Among 11 zinc-doped crystals, one with a maximum gap near the Fermi level of 2.0 eV, to within 0.2 eV, is sought. Each candidate is calculated in turn with r2SCAN in VASP. Earlier calculations provide the change in volume per atom of all candidates. They are listed here.

| candidate | crystal structure | defect | change in volume (%) |
|---|---|---|---|
| AlAs | wurtzite | Zn-doped, cell of 36 atoms | −0.093 |
| InAlN2 | P3m1 | Zn-doped, cell of 32 atoms | −2.179 |
| Al3BAs4 | R3m | Zn-doped, cell of 32 atoms | −0.434 |
| MgSiN2 | R-3m | Zn-doped, cell of 28 atoms | 0.350 |
| GaAlAs2 | P3m1 | Zn-doped, cell of 36 atoms | −0.180 |
| AlGaSbAs | Pmm2 | Zn-doped, cell of 32 atoms | −0.299 |
| GaIn3P4 | P-43m | Zn-doped, cell of 32 atoms | −0.181 |
| K2NaAlF6 | Fm-3m | Zn-doped, cell of 40 atoms | 2.249 |
| AlGaB4N6 | Pm | Zn-doped, cell of 24 atoms | 5.976 |
| Cd2HgTe3 | Pm | Zn-doped, cell of 24 atoms | −1.705 |
| YAlN2 | R-3m | Zn-doped, cell of 28 atoms | −2.473 |

Earlier results for zinc-doped crystals show that those with a larger change in volume per atom mostly have a larger maximum gap near the Fermi level. This trend guided the choice of candidates.

First, Zn-doped MgSiN2 is calculated: 4.7 eV. This is too high, so a crystal with a smaller change in volume per atom is next: Zn-doped YAlN2, at −2.473 %. It gives 1.5 eV. A straight line through the last two points suggests a change in volume per atom of about −2.032 %, so Zn-doped InAlN2, with −2.179 %, is next. It gives 1.2 eV. Zn-doped InAlN2 goes against the rule of thumb and moves away from the target. Other factors than the change in volume per atom play a part, and the search goes on. With the value too low, the next candidate is Zn-doped Cd2HgTe3, with a larger change in volume per atom (−1.705 %). It yields 0.5 eV. The result for Zn-doped Cd2HgTe3 moved away from the target, against the rule of thumb. So the change in volume per atom is not all that counts, and the search goes on. Since the value is below the target, Zn-doped AlAs is chosen for its larger change in volume per atom of −0.093 %. Its result is 2.1 eV. This crystal meets the target of 2.0 eV, so the search stops here.